### The pressure that gives Co3Pt (Cu3Au type) a chosen minimum optical phonon frequency

Runs with PBEsol in GPAW determine the pressure at which Co3Pt (Cu3Au type) has a minimum optical phonon frequency of 128 cm⁻¹, within 2 cm⁻¹. Only the settings 0, 5, 10, 15 and 20 GPa are available for this search.

A first run at 10 GPa returns 137 cm⁻¹. The value is too high, and a single run gives no direction, so the next run uses 0 GPa. It yields 119 cm⁻¹. A linear estimate from the last two runs puts the target near 5.0 GPa. The run at 5 GPa, the closest setting available, gives 128 cm⁻¹. This result is close enough to 128 cm⁻¹, and the search ends after three runs.

For reference, the table lists each run in the order in which it was performed.

```
pressure (GPa),min. optical phonon at Γ (cm⁻¹)
10,137
0,119
5,128
```